# A target effective hole mass among crystals of three elements

The task is to pick from 13 crystals of three elements the one whose effective hole mass is 0.596 mₑ, to within 0.050 mₑ. Each candidate in turn is calculated with r2SCAN+D3(BJ), using GPAW. PBE+D3(BJ) was used for the relaxation that preceded these calculations. The table below shows the band gap of each candidate, as found in earlier calculations.

\begin{tabular}{lr}
\hline
candidate & band gap (eV) \\
\hline
Ga2TeSe (P-6m2) & 0.561 \\
Al2SeS (P-6m2) & 1.605 \\
Li2MgO2 (P-3m1) & 6.074 \\
HgPbS2 (R3m) & 0.667 \\
Sn2Se3S (P-3m1) & 0.806 \\
CdSnO2 (P4mm) & 0.732 \\
CuAgCl2 (P-4m2) & 0.887 \\
SiAsCl (Ima2) & 1.272 \\
ZnSn3O4 (P4mm) & 1.158 \\
BiClO (P4/nmm) & 3.023 \\
CdHgBr4 (P-4m2) & 2.160 \\
Ga7InSe8 (P3m1) & 1.083 \\
SnPbBr6 (R3) & 1.864 \\
\hline
\end{tabular}

Among crystals of three elements, those with a larger band gap mostly have a larger effective hole mass, according to earlier results. The search follows this. Ga2TeSe is tried first. Its effective hole mass is 0.173 mₑ. This lies below the target. We move to a larger band gap and pick Al2SeS (1.605 eV). It gives 0.540 mₑ. Assuming a straight line through the last two results, the target lies at a band gap of about 1.764 eV. We pick SnPbBr6, whose band gap of 1.864 eV is closest, and get 1.615 mₑ. No crystal was found. Judging by the results and the search rule, the wanted band gap lies between 1.605 eV and 1.864 eV. Every untried candidate falls outside this window. The nearest value came from Al2SeS, with 0.540 mₑ.